The question is which of 10 crystals of three elements has a band gap of 0.801 eV, within 0.100 eV. The band gap is calculated with PBEsol in ABINIT 10.8.3, one candidate at a time.

Already known for all of them, the mean atomic mass is shown in the following table.

<table>
<tr><th>candidate</th><th>mean atomic mass (u)</th></tr>
<tr><td>CdTiO3 (Imma)</td><td>41.65</td></tr>
<tr><td>Y3TaO7 (Cmme)</td><td>50.88</td></tr>
<tr><td>ZrCoAs (half-Heusler)</td><td>75.03</td></tr>
<tr><td>Sc2AlN3 (P3m1)</td><td>26.49</td></tr>
<tr><td>TaAsO4 (Cmmm)</td><td>53.31</td></tr>
<tr><td>TiNbN2 (P-6m2)</td><td>42.20</td></tr>
<tr><td>Al7GaN8 (Cmmm)</td><td>23.17</td></tr>
<tr><td>LiNbO3 (C2/m)</td><td>29.57</td></tr>
<tr><td>GeSn3C2 (P6_3mc)</td><td>75.46</td></tr>
<tr><td>MgCdSe2 (P3m1)</td><td>73.66</td></tr>
</table>

For crystals of three elements, earlier calculations indicate that where the mean atomic mass is higher, the band gap is mostly smaller. This trend steers the search.

First to be calculated is Sc2AlN3, which comes out at 2.589 eV. Since the result lies above the target, the next candidate should have a higher mean atomic mass. The crystal TaAsO4, with 53.31 u, gives 0.840 eV. This result lies within the tolerance, and the crystal is the one sought.